The search covers 15 crystals of space group I4_1/amd. The goal is a band gap within 0.2 eV of 1.1 eV, computed with HSE06 in VASP 6.6.1 for one candidate after another. Before these calculations, the structures were relaxed with PBE. Known values of mean atomic mass for all candidates:

```
candidate  mean atomic mass (u)
ZrO2                       41.1
ZrTiO4                     33.8
LaVO4                      42.3
NaBiS2                     74.0
ZrSiO4                     30.6
TbVO4                      45.6
NaLaO2                     48.5
BiVO4                      54.0
LaAsO4                     46.3
SnO2                       50.2
CsReS4                     74.6
LiErO2                     51.5
NaLuO2                     57.5
HfSiO4                     45.1
CsReSe4                   105.8
```

Earlier results for crystals of space group I4_1/amd show that those with a higher mean atomic mass mostly have a smaller band gap. This guides the choice.

1. The search starts with SnO2, which yields 2.9 eV.
2. The result lies above the target. A crystal with a higher mean atomic mass comes next, NaBiS2 (74.0 u), and gives 1.3 eV.

This crystal is the match, and the search concludes.